Using PBEsol in GPAW 26.7.0, we search for the pressure at which the volume per atom of Nb (bcc) lies within 0.060 Å³ of 17.006 Å³. In this exercise the calculations can be carried out only at the settings 0, 5, 10 and 15 GPa, so the answer must be chosen from among these values.

A first calculation at 0 GPa yields 17.474 Å³.

So far the value is too high. Since pressure lowers the volume per atom, the next setting should lie on the side that corrects this, and we therefore try 5 GPa, which gives 17.030 Å³.

This falls within the tolerance, and with it the search ends after two runs in all.